Sought is a crystal among 13 crystals that contain nickel whose effective electron mass lies within 0.1 mₑ of 2.2 mₑ. Calculations use r2SCAN in GPAW, one candidate after another.

The band gap of each candidate is known from earlier calculations:

| candidate | structure | band gap (eV) |
|---|---|---|
| Sr2NiSeO6 | I4/m | 1.1 |
| YNbNi2Sn2 | R3m | 0.5 |
| KNiPS4 | P4_2/mnm | 1.2 |
| ScNiAs | half-Heusler | 0.6 |
| HfNiGe | half-Heusler | 0.7 |
| Sr2NiMoO6 | I4/m | 1.6 |
| ScNiSb | half-Heusler | 0.4 |
| YNiBi | half-Heusler | 0.3 |
| NiSnO3 | R3c | 1.3 |
| HfNiSi | half-Heusler | 0.8 |
| KNaNiF6 | F-43m | 2.4 |
| TiNiSn | half-Heusler | 0.5 |
| NiWPb2O6 | Fm-3m | 2.4 |

Guide for the choice: in earlier results for crystals that contain nickel, the effective electron mass is mostly larger where the band gap is larger.

The search begins with ScNiAs, which gives 1.0 mₑ. Too low. Next is KNaNiF6, chosen for its larger band gap of 2.4 eV, and it gives 2.2 mₑ. This is the crystal that was looked for, so the search ends here.